We ask what thickness of a film with (010) faces brings the density of states near the Fermi level of TiRe (Cmmm) to 1.15 states/eV per atom, allowing a deviation of 0.01 states/eV per atom. The answer is sought through calculations with PBE in GPAW 26.7.0. Only the settings 4.6, 9.1, 13.7 and 18.2 Å are open to calculation, which means that the value in question has to be located within this fixed set.

We begin at 9.1 Å, where the calculation gives 1.23 states/eV per atom. This is too high, and since a single run does not show which way to go, a second run is made at 18.2 Å. It gives 1.15 states/eV per atom. That is close enough to 1.15 states/eV per atom, so no further run is needed.